# Choice of the volume per atom for a wanted pressure in Lu (bcc)

The task is set for Lu (bcc). At which volume per atom does its pressure come to −2.8 GPa, within 0.4 GPa? Calculations with BLYP in the unnamed code are used to answer this. Only the settings 26.601, 30.228, 31.437, 32.646 and 33.855 Å³ are available for runs.

The first run is made at 26.601 Å³. It gives 6.6 GPa. 31.437 Å³ is chosen next. The reason is that the current value is too high and a smaller volume means a higher pressure. The run at 31.437 Å³ gives −1.5 GPa. From a linear estimate, the target is expected near 32.2 Å³. So 32.646 Å³ is used, as the closest setting. The result is −2.8 GPa. This lies within the tolerance of the target. The search is finished after three runs.